Target: lattice parameter b of 6.460 Å for ZrHfSe2S2 (single layer), within 0.004 Å. Setting to vary: share of Se replaced by Te. Calculations with SevenNet-0 in SevenNet. The available settings are 0, 25, 50, 75 and 100 %. Nothing in between can be run.

Started at 100 %. Result: 6.550 Å. The value from the first run was too high. That run was already at an end of the available settings. So the search moves to the one side left. Next is 50 %, with 6.472 Å.

Good direction. Not enough. Tried 25 %: 6.462 Å. This meets the target of 6.460 Å. Done after three runs.